Strain along [0001] under uniaxial stress as a means to set the bulk modulus of SiGe (P-3m1)

PBEsol calculations with Quantum ESPRESSO locate the strain along [0001] under uniaxial stress giving SiGe (P-3m1) a bulk modulus of 74.73 GPa (tolerance 0.50 GPa). Calculations are available only at 0, +1.2, +2.4 and +3.6 %.

A first calculation at +3.6 % yields 70.97 GPa.

The first run, at an extreme setting, gave a value too low, so only settings on one side remain. +1.2 % is next and gives 77.93 GPa.

The linear estimate is about +2.3 %. Its nearest available setting, +2.4 %, returns 74.38 GPa.

This satisfies the tolerance, and the search is complete after three runs.